Target effective electron mass: a search over crystals that contain phosphorus

We search 14 crystals that contain phosphorus for an effective electron mass of 1.91 mₑ, within 0.07 mₑ. Each candidate is calculated in turn with r2SCAN in VASP 6.6.1. Relaxation of the structures was done earlier with PBEsol, not with the method used here.

The following table gives the band gap of every candidate. The values come from earlier calculations.

| candidate | structure | band gap (eV) |
|---|---|---|
| LiZnPSe4 | I-4 | 1.92 |
| Ga6As5P | P3m1 | 1.11 |
| BPS4 | I-4 | 2.64 |
| KSnP | P6_3mc | 1.23 |
| NaLaMg4P4 | P2/m | 1.30 |
| HgPdP4 | Pc | 0.46 |
| AlGa4In2P7 | Imm2 | 1.64 |
| Ca4SbPO | Cmcm | 1.38 |
| Al3Ga2In3As6P2 | Pm | 1.29 |
| Ga4InAsP4 | R3m | 1.27 |
| Li3PO4 | I4/mmm | 3.20 |
| CrPO5 | P4/n | 1.58 |
| BPSe4 | I-4 | 1.25 |
| Al2BP3 | I-4m2 | 1.10 |

In earlier results for crystals that contain phosphorus, band gap and effective electron mass mostly rise together. We pick candidates with this in mind. We start with Al3Ga2In3As6P2, which gives 0.10 mₑ. Too low. Next is BPS4, whose band gap is larger at 2.64 eV. The result is 1.95 mₑ. This is the crystal sought. The search ends after two runs.